# Mean nearest-neighbour distance of GeSnN2 (I-42d) versus pressure: search for a target value

For GeSnN2 (I-42d), the pressure giving a mean nearest-neighbour distance of 2.041 Å (within 0.002 Å) is determined by PBE calculations in GPAW. The available settings are limited to 0, 3, 6 and 9 GPa.

Starting at 0 GPa, the result is 2.064 Å.

The value so far is too high. Since pressure usually brings the atoms closer together, the next setting is 3 GPa, which gives 2.052 Å.

A straight line through the two latest results meets the target near 5.8 GPa, so 6 GPa is run next. It gives 2.042 Å.

This lies within the tolerance, and the search is complete.